At what biaxial strain in the (001) plane does the mean nearest-neighbour distance of Si2GeC (Cm) reach 2.055 Å, to within 0.001 Å? This is answered with a series of r2SCAN calculations in VASP. Runs are possible at -1.5, -0.75, 0, +0.75 and +1.5 % and at no other setting.

We start at 0 %, which gives 2.061 Å. Because stretching a crystal usually moves its atoms apart and the current value is too high, the workflow selects -0.75 % as the next setting. It returns 2.055 Å. This meets the target of 2.055 Å within the tolerance, which concludes the search.